### Looking through crystals of three elements for a given minimum direct gap

Of 10 crystals of three elements, I want the one whose minimum direct gap is 0.899 eV, within 0.080 eV. Calculations with LDA in GPAW are done for one candidate at a time. Below, the candidates are listed with their volume per atom, taken from earlier calculations.

| candidate | structure | volume per atom (Å³) |
|---|---|---|
| RbLuSe2 | R-3m | 27.3 |
| Cd4Te3Se | P-43m | 31.1 |
| CsBiS2 | R-3m | 28.7 |
| ZrPdSn | half-Heusler | 20.4 |
| Si2GeO6 | C2 | 12.5 |
| InAlSb2 | P3m1 | 30.6 |
| Ga2HgSe4 | I-4 | 24.5 |
| Al3InN4 | Pm | 11.3 |
| Zn2CdS3 | I-4m2 | 20.1 |
| Al2BiSb | P-4m2 | 29.6 |

Earlier results for crystals of three elements show that those with a larger volume per atom mostly have a smaller minimum direct gap. This guides the choice of the next candidate.

1. Zn2CdS3 is calculated first and gives 1.568 eV.
2. Since the value is too high, a larger volume per atom is needed. Ga2HgSe4 has 24.5 Å³ and gives 0.903 eV.

With this, the crystal that meets the target of 0.899 eV is found, and the search ends.